## Finding the biaxial strain in its plane that gives YCl3 (single layer) a chosen mean nearest-neighbour distance

The aim is to find the biaxial strain in its plane that gives YCl3 (single layer) a mean nearest-neighbour distance of 2.624 Å, to within 0.001 Å. Runs with PET-OMAD-S in UPET settle the question. Runs are available only at the following settings: -1.5, -0.75, 0, +0.75 and +1.5 %.

A first run at 0 % yields 2.628 Å.

At this point the value is too high. We know that stretching a crystal usually moves its atoms apart. Following that, the next choice is -0.75 %, and the result is 2.624 Å.

The result lies within the tolerance, and the search is finished.